We search 12 crystals of space group I-42d for a band gap of 0.534 eV, allowing a tolerance of 0.090 eV. Each candidate is treated individually with VASP at the r2SCAN+rVV10 level. Prior to these calculations, all structures had been relaxed using PBEsol. Known values of mean atomic mass for the candidates are given below.

```
candidate	mean atomic mass (u)
AlAgTe2	97.5
MgCdSe2	73.7
AgGaS2	60.4
GaAgTe2	108.2
CdGeP2	61.7
GaAlSb2	85.1
LiInSe2	69.9
Y2AsPO8	34.3
AgInTe2	119.5
MgCdTe2	98.0
MgCdS2	50.2
GaCuSe2	72.8
```

Earlier results for crystals of space group I-42d show that those with a higher mean atomic mass mostly have a smaller band gap. This tendency guides the choice of candidates.

We begin with MgCdS2, for which the band gap comes out as 2.711 eV.

The value lies above the target. The next candidate, AlAgTe2, has a higher mean atomic mass of 97.5 u and gives 1.664 eV.

The result being too high, the search proceeds to GaAgTe2, whose mean atomic mass of 108.2 u is higher. It returns 0.723 eV.

A straight line through the last two results places the target at a mean atomic mass of about 110.3 u. Among the remaining candidates, AgInTe2 (119.5 u) comes closest and gives 0.525 eV.

This crystal is therefore the one sought, and the search ends after four runs.